The target is a mean nearest-neighbour distance of 2.750 Å for Hf4ZnAl6Ag (C2/m), with a tolerance of 0.001 Å. The shear strain between [010] and [100] is varied between runs, each calculated with MACE-MPA-0 in MACE. At settings other than 0, +1.5, +3 and +4.5 %, no runs could be done.

At 0 %, the first calculation yields 2.759 Å.

The value from the first run is too high, and that run used the extreme setting. Accordingly, the search continues on the one remaining side with +1.5 %, which gives 2.755 Å.

A straight line through the last two runs reaches the target at about +3.4 %. The nearest available setting is +3 %, which gives 2.750 Å.

The deviation from the target is now within the tolerance, and the search is concluded.